Pressure as a control on the mean nearest-neighbour distance of NiRuSi4 (R-3m)

Calculations with PBEsol in VASP 6.6.1 are used to determine the pressure at which NiRuSi4 (R-3m) has a mean nearest-neighbour distance of 2.340 Å, to within 0.002 Å. Calculations are available only at the following settings: 0, 2.5, 5 and 7.5 GPa.

At 0 GPa, the initial run returns 2.352 Å. The current value is too high, and the physics offers a clear guide here: pressure usually brings the atoms closer together. Following this, the search turns to 5 GPa, where the value is 2.328 Å.

A straight line through the last two runs reaches the target at about 2.5 GPa. The nearest available setting is 2.5 GPa, which gives 2.339 Å. This meets the target of 2.340 Å within the tolerance, which concludes the search after three runs.